Finding the share of As replaced by Bi that gives Cd2Ge2As3P (C2) a chosen bulk modulus

At which share of As replaced by Bi does the bulk modulus of Cd2Ge2As3P (C2) reach 41.5 GPa, within 0.8 GPa? Calculations with PET-OMat-S in UPET 0.3.1 answer this. Calculations are available only at the following settings: 0, 33.3, 66.7 and 100 %.

The search begins at 100 %, where the result is 37.7 GPa.

Since the first run already sat at one end of the range of settings and its value was too low, the remaining candidates all lie on one side of it. Of these, 33.3 % comes next, and it gives 46.7 GPa.

A straight line through the last two runs reaches the target at about 72 %. The nearest available setting is 66.7 %, which gives 41.5 GPa.

The search therefore ends after three runs, since the result is within the tolerance.